Among 11 crystals that contain tungsten, we look for a minimum direct gap of 1.1 eV, within 0.1 eV, by computing one candidate at a time with PBE in GPAW. The geometries stem from an earlier relaxation at the rev-vdW-DF2 level. The following table gives the known mean atomic mass of each candidate.

| candidate | structure | mean atomic mass (u) |
|---|---|---|
| WMo3Te8 | P-6m2 | 124.4 |
| WO2 | R3m | 71.9 |
| WS2 | R3m | 82.7 |
| WMoSe4 | Cc | 99.3 |
| WSiSb2O8 | Pm | 48.6 |
| WMo3S8 | Pmm2 | 60.7 |
| WMoTe2SeS | P3m1 | 107.7 |
| WMoO6 | Pmn2_1 | 47.0 |
| WSe2 | R3m | 113.9 |
| WMoSe4 | P-6m2 | 99.3 |
| WTe2 | R3m | 146.3 |

The choice of candidates follows a trend seen in earlier results for crystals that contain tungsten. In these, a higher mean atomic mass usually comes with a smaller minimum direct gap.

Our first calculation, for WSe2, gives 1.6 eV.

Since the result is too high, the next candidate has a higher mean atomic mass. WTe2 (146.3 u) gives 1.1 eV.

The crystal thus meets the target of 1.1 eV, and no further candidate is needed.